Calculations with MACE, using MACE-MPA-0, are employed to determine the biaxial strain in the (001) plane at which the volume per atom of K3Sb (Fm-3m) equals 37.45 Å³ to within 0.01 Å³. Calculations are, however, available only at -3, -2, -1 and 0 %, so the answer must be drawn from these settings alone.

At -2 %, the calculation yields 37.23 Å³.
It is known that stretching a crystal usually gives it more volume. As the result obtained so far is too low, the search moves accordingly to -1 %, where the value is 37.32 Å³.
A straight line through the last two runs reaches the target at about +0.4 %. The nearest available setting is 0 %, which gives 37.45 Å³.
As this is within the tolerance of the target, the search is complete, having required three runs in all.